Here we search for the pressure that gives TiH2 (fluorite) a volume per atom of 7.23 Å³, within 0.01 Å³, using PBE in CP2K. The choice is limited to 0, 1.5, 3, 4.5 and 6 GPa, the only settings at which runs can be made.

The search begins at 3 GPa, which gives 7.09 Å³.

The value is too low. Since pressure lowers the volume per atom, the next setting to try is 1.5 GPa, which gives 7.16 Å³.

A straight line through the last two runs reaches the target at about 0.0 GPa. The nearest available setting is 0 GPa, which gives 7.23 Å³.

The result is within the tolerance, so no more runs are needed. The search took three runs.